Tuning the mean nearest-neighbour distance of La3NbO7 (Cmcm) through the share of La replaced by Y

The aim of this part of the work was to locate the share of La replaced by Y for which the mean nearest-neighbour distance of La3NbO7 (Cmcm) equals 2.0911 Å within a tolerance of 0.0030 Å. The calculations were carried out with r2SCAN in VASP 6.6.1. Since runs are possible only at 0, 33.3, 50, 83.3 and 100 %, the answer is restricted to these values.

The search started from 50 %, which gives a value of 2.1148 Å. The result lies above the target. Because one run alone does not indicate the direction of change, we carried out a second calculation at 0 %, which yields 2.1590 Å. The straight line defined by the last two results crosses the target at approximately 77 %, so the next run was made at 83.3 %, the nearest available setting. It yields 2.0926 Å. The result is thus within the tolerance, and the search concluded after three runs in total.

The runs described above are summarized in the following table in the sequence in which they were made.

| share replaced (%) | mean nearest-neighbour distance (Å) |
|---|---|
| 50 | 2.1148 |
| 0 | 2.1590 |
| 83.3 | 2.0926 |